The aim is to find the share of Cd replaced by Mg at which CdS (zinc blende) has a mean nearest-neighbour distance of 2.450 Å to within 0.001 Å. Each run is a PBEsol calculation in the unnamed code. Only 0, 16.7, 66.7, 83.3 and 100 % can be used as settings for the runs.

We start at 16.7 % and obtain 2.490 Å. The value is above the target. To see the direction of change, the next run is at 0 %, which gives 2.522 Å.

The last step went the wrong way, so the next run is at 83.3 %, on the other side. It gives 2.450 Å. This meets the target within the tolerance, which ends the search.